Biaxial strain in the (0001) plane needed to reach a target strain normal to the plane in TiCrCN (R3m)

For TiCrCN (R3m), the question is which biaxial strain in the (0001) plane gives a strain normal to the plane of −1.28 %, within 0.10 %. Calculations with PBEsol, run in VASP, are used to answer it. Calculations are available only at the following settings: -2, -1, +1 and +2 %.

The search starts at −2 %, and the value there is 1.16 %. The value so far is too high. Since a crystal that is stretched in a plane usually gets thinner across it, the next setting to try is +1 %, which gives −0.69 %. A straight line through the last two runs reaches the target at about +2.0 %. The nearest available setting is +2 %, which gives −1.32 %. This is within the tolerance, so the search ends here.

The table below lists every run described above, in the order in which it was carried out.

```
strain (%)  normal strain (%)
−2                       1.16
1                       −0.69
2                       −1.32
```